The question here is which of 13 crystals of space group R-3m has a mean nearest-neighbour distance of 2.0163 Å, within 0.0400 Å. The mean nearest-neighbour distance is calculated with PBEsol in GPAW 26.7.0, one candidate at a time. For every candidate the mean atomic mass is already available, as shown in the following table.

```
candidate,mean atomic mass (u)
K4HgP2,59.8
CoCuO2,38.6
PdRh,104.7
LaPd2Si,95.0
Li4GaIn2Bi,67.0
ZrHfO4,55.6
Ba2P,101.9
MgPbS2,73.9
NiO,37.3
Li3AgCl4,33.8
V3Bi2,114.2
RhRu,102.0
KRuF6,31.8
```

The choice was guided by earlier results for crystals of space group R-3m, where those with a higher mean atomic mass mostly had a larger mean nearest-neighbour distance.

First came V3Bi2. Its mean nearest-neighbour distance came out at 2.6872 Å. Too high, so the search moved to a lower mean atomic mass. The next candidate, K4HgP2 with 59.8 u, gave 2.8892 Å. Here the rule of thumb failed: K4HgP2 moved the result away from the target. Other things besides the mean atomic mass play a part, and the search went on. Since the result is above the target, I moved to a lower mean atomic mass and took Li3AgCl4 (33.8 u), which gave 2.5720 Å. The value is too high, so the next choice was KRuF6, whose mean atomic mass is lower at 31.8 u. It came out at 1.9886 Å. That matches the target of 2.0163 Å within the tolerance, so this is the crystal I was looking for. It took four runs to find it.